The target is a Young's modulus of 174 GPa for Pd (fcc), within 1 GPa. I varied the pressure and calculated each setting with PBEsol in Quantum ESPRESSO. The runs are limited to 0, 2, 4, 6 and 8 GPa.

The first run, at 6 GPa, gives 168 GPa. This is too low. I needed a second point to see the direction. At 2 GPa I get 155 GPa. Drawing a straight line through the last two points puts the target near 7.8 GPa. The nearest setting I can use is 8 GPa. It gives 175 GPa. That is close enough to the target of 174 GPa, and I stopped there.

Below are all the runs I just described, in the order they were made.

```
pressure (GPa)	Young's modulus (GPa)
6	168
2	155
8	175
```